The aim is to determine the biaxial strain in its plane at which the maximum zone-centre phonon frequency without LO shift of GaSe (single layer) reaches 275.2 cm⁻¹ to within 0.8 cm⁻¹. The question is addressed through calculations with MACE-MPA-0 in MACE 0.3.16. Runs were possible at 0, +1, +2 and +4 % only, and the discussion below is confined to these settings.

The search begins at +1 %, where the result is 277.2 cm⁻¹. The result is too high. Since one run alone does not indicate the direction in which to proceed, a further calculation follows at +4 %, which yields 265.8 cm⁻¹.

The target falls between the values obtained at +1 % and at +4 %. A run at +2 %, lying between them, yields 273.4 cm⁻¹. It follows that none of the available settings satisfies the criterion. The target of 275.2 cm⁻¹ lies between the values obtained at +1 % and +2 %, two neighbouring settings, but each deviates by more than the tolerance. The smaller deviation belongs to +2 %, at 273.4 cm⁻¹. By linear interpolation, the target would be reached at approximately +1.5 %.